We look for a crystal with a volume per atom of 22.16 Å³, allowing 0.40 Å³, among 12 crystals that contain sulfur. One candidate at a time is calculated with HSE06 in VASP 6.6.1. Each candidate's mean atomic mass is known from the start and appears in the following table.

| candidate | mean atomic mass (u) |
|---|---|
| MgS (P3m1) | 28.2 |
| Sc2CuAgS4 (I-4) | 48.7 |
| Sn4TeSeS6 (R3m) | 72.8 |
| Al3CuAs2S2 (P-4m2) | 44.8 |
| BeS (P4_2/mnm) | 20.5 |
| Ba3Se2S (Immm) | 100.3 |
| Be2GaCuS4 (I-42m) | 34.9 |
| AgBiS2 (R3m) | 95.2 |
| GaIn3S6 (P1) | 60.7 |
| ScAgS2 (I-42d) | 54.2 |
| ScAuS2 (R-3m) | 76.5 |
| MgZnGaAgS4 (I-4) | 49.4 |

Earlier data on crystals that contain sulfur show a tendency that helps here. Those with a higher mean atomic mass mostly also have a larger volume per atom, and the next candidate is chosen accordingly.

1. First calculated is Al3CuAs2S2, and the result is 20.69 Å³.
2. Since the result lies below the target, we turn to a crystal with a higher mean atomic mass. This is ScAgS2, at 54.2 u, and it gives 24.48 Å³.
3. The last two points, on a straight line, reach the target at a mean atomic mass near 48.4 u. The nearest candidate still untried is Sc2CuAgS4 (48.7 u), which gives 22.73 Å³.

After three runs, the search ends without a match. The results so far and the rule that guided the search place the wanted crystal at a mean atomic mass between 44.8 u and 48.7 u, yet none of the untried candidates falls in that range. The closest result was that of Sc2CuAgS4, at 22.73 Å³.